We search 10 crystals that contain phosphorus for a crystal with an elastic constant C13 of 45 GPa, accepting deviations up to 1 GPa. Each candidate is calculated separately with PBEsol in VASP 6.6.1. For each candidate, the mean nearest-neighbour distance is already known from previous calculations, as the table shows.

| candidate | structure | mean nearest-neighbour distance (Å) |
|---|---|---|
| In6AsP5 | P3m1 | 2.551 |
| K2BaMgP2O8 | P-3m1 | 1.828 |
| NaZnP | P4/nmm | 2.637 |
| Ga2PN | P-4m2 | 2.099 |
| In3AsP2 | P3m1 | 2.559 |
| Al3InP4 | R3m | 2.383 |
| Ga4SbAs2P | P-42m | 2.441 |
| Ga5Sb2As2P | R3m | 2.464 |
| InB2SbP2 | P3m1 | 2.153 |
| CaPb2SbP | P3m1 | 2.891 |

The choice of candidate follows a trend seen in earlier results for crystals that contain phosphorus: where the mean nearest-neighbour distance is larger, the elastic constant C13 is mostly lower.

1. We begin with Ga5Sb2As2P, and the calculation gives 31 GPa.
2. The result is below the target, so we continue with InB2SbP2, a candidate with a smaller mean nearest-neighbour distance (2.153 Å), and obtain 54 GPa.
3. The straight line through the last two results hits the target near 2.275 Å in mean nearest-neighbour distance. Of the crystals left, Al3InP4 is nearest, with 2.383 Å. It comes out at 45 GPa.

The crystal therefore matches the target within the tolerance and is the one the search was looking for.